### Strain along [001] under uniaxial stress and the band gap of SiGe3O8 (P2/m)

At which strain along [001] under uniaxial stress does the band gap of SiGe3O8 (P2/m) come to 1.913 eV, within 0.004 eV? The question is addressed by calculations with PBE, carried out in VASP 6.6.1. Calculations are available only at -1.6, -0.8, 0, +0.8 and +1.6 %, so the question can be answered only for these settings.

The search begins at 0 %, where the result is 1.853 eV. A second run at +1.6 % serves to find the direction, as the first value is too low. This run yields 1.833 eV. Since the last step moved away from the target, the search turns to the other side, to −0.8 %, which gives 1.875 eV. Although the last step went the right way, it fell short, so the next run is made further on at −1.6 %. It yields 1.914 eV. At −1.6 %, the result of 1.914 eV lies within the tolerance, so the search is complete after four runs.